Which pressure gives the lattice parameter a we want for VSnS4 (Cmmm)

For VSnS4 (Cmmm) we search for the pressure that gives a lattice parameter a of 8.1264 Å within 0.0200 Å. Each run is a SevenNet-0 calculation in SevenNet. Calculations can be done at 0, 1.5, 3 and 6 GPa, and at no other setting.

The first run, at 3 GPa, gives 8.2684 Å. The value so far is too high. Since pressure usually shortens the lattice parameters, the next setting to try is 6 GPa, which gives 8.1342 Å. That is within the tolerance, so the search ends here.